Search over 16 crystals that contain sulfur for an effective hole mass of 0.90 mₑ within 0.04 mₑ. Method: TASK in GPAW, one candidate per run. Each structure was first relaxed with HSE06.

Each candidate's band gap, taken from earlier calculations, is listed below.

```
candidate     structure  band gap (eV)
Ba3Se2S            Immm          3.464
ZnS            wurtzite          3.832
AlCd2AgS4         I-42m          2.752
MgS            wurtzite          6.019
GaInCu2S4         I-42m          1.080
GaAuS2            I-42d          0.950
HfS2           P4_2/nmc          1.787
YScAg2S4           Cmm2          1.675
HfCd2Cu4SnS8       Amm2          1.171
MgCuAgSiS4          I-4          2.914
Au2SiPbS4          I222          2.688
YInS2               R3m          1.845
SnS2              I-42d          3.244
CdCu2GeSe2S2         C2          0.922
ScInS2              R3m          0.936
HfCdCu2S4         I-42m          1.700
```

Guide: for crystals that contain sulfur, earlier results show a larger effective hole mass mostly where the band gap is larger.

For Au2SiPbS4, tried first, the effective hole mass comes out at 0.82 mₑ. The result is too low. SnS2, with the larger band gap of 3.244 eV, follows and gives 0.92 mₑ. This is the crystal sought. The search took two runs.